# The thickness of a film with (110) faces at which AlP (zinc blende) reaches a target mean nearest-neighbour distance

Which thickness of a film with (110) faces gives AlP (zinc blende) a mean nearest-neighbour distance of 2.3529 Å, within 0.0006 Å? We address this with PBE calculations in VASP. Calculations are available only at 5.8, 9.7, 13.5 and 17.4 Å.

We start at 13.5 Å. This gives 2.3605 Å.
This is above the target. We probe a second setting, 9.7 Å, to find the trend. The result is 2.3552 Å.
We are moving in the right direction. The step was too small, so we try 5.8 Å. The result is 2.3532 Å.
The target, 2.3529 Å, is thus met within the tolerance. In total the search took three runs.